Screening films with (100) faces by electron affinity

Which of 14 films with (100) faces has an electron affinity of 2.8 eV, within 0.1 eV? We calculated the electron affinity one candidate at a time with revPBE+D3(BJ) in CP2K. All structures were relaxed with PBEsol before these calculations. Earlier calculations give the band gap of each candidate, listed below.

| candidate | crystal structure | film | band gap (eV) |
|---|---|---|---|
| K2HgO2(100) | I4/mmm | 3.9 Å | 1.750 |
| MgHg2SeS2(100) | I-4m2 | 8.4 Å | 1.153 |
| AlInBAs3(100) | Imm2 | 3.8 Å | 0.609 |
| Mg3H2Cl4(100) | I4/mmm | 7.3 Å | 4.502 |
| AlIn2BN4(100) | I-4 | 11.4 Å | 0.372 |
| ZnGeN2(100) | Pna2_1 | 5.4 Å | 1.593 |
| SiGeO4(100) | Pmn2_1 | 4.2 Å | 0.235 |
| Al2O3(100) | C2/m | 22.9 Å | 4.454 |
| SiSn(100) | Imm2 | 4.2 Å, H-capped | 1.948 |
| Ga2O3(100) | C2/m | 11.9 Å | 2.330 |
| Al2Ga2InAs5(100) | I-4m2 | 8.1 Å | 1.013 |
| Si2GeC(100) | Pmn2_1 | 8.5 Å | 0.357 |
| Ga2InN3(100) | Cmc2_1 | 5.0 Å | 1.262 |
| La2AlGaO6(100) | I4/m | 10.8 Å | 3.412 |

The choice is guided by earlier results for films with (100) faces, in which a larger band gap mostly came with a smaller electron affinity. Starting with Si2GeC(100), we obtain 4.3 eV. Since the result is too high, we chose SiSn(100), whose band gap is larger at 1.948 eV, and obtained 2.9 eV. The target, 2.8 eV, is thus matched within the tolerance, and the search ends with this crystal after two runs.